Screening of crystals that contain nickel for a specified volume per atom

Which of 14 crystals that contain nickel comes to a volume per atom of 13.67 Å³, within 0.40 Å³, was determined through successive PBE calculations in VASP, one candidate per run. The table below gives the known mean atomic mass of every candidate.

```
candidate           mean atomic mass (u)
Ti2MnNiO6 (R3)                     30.54
Co21Ni2B6 (Fm-3m)                  48.96
Sr2Ni3CuAs4 (C222)                 71.46
Y16Mg3AlNi4 (R3m)                  73.22
LuNiAg2O4 (C2/m)                   64.17
Nb3Ni3C (Fd-3m)                    66.69
CaNiHg (Pnma)                      99.79
ZrHfNiP (P2_1/m)                   89.85
MnNi6S8 (Fm-3m)                    44.24
Sr4NiPd4P5 (Cmcm)                  70.69
Ni3HgO4 (Pm-3n)                    55.08
LaNiSi2 (Cmcm)                     63.44
NiSnPb (I4_1/acd)                 128.20
FeNiP4 (P4/mmm)                    39.74
```

Among crystals that contain nickel, a higher mean atomic mass has in earlier results mostly gone with a larger volume per atom, which served as a guide in choosing the next candidate.

A calculation for MnNi6S8, the first candidate, yields 14.22 Å³.

Too high a value calls for a lower mean atomic mass, so FeNiP4, with 39.74 u, follows and gives 13.45 Å³.

Its result meets the target of 13.67 Å³ within the tolerance, which identifies it as the crystal sought.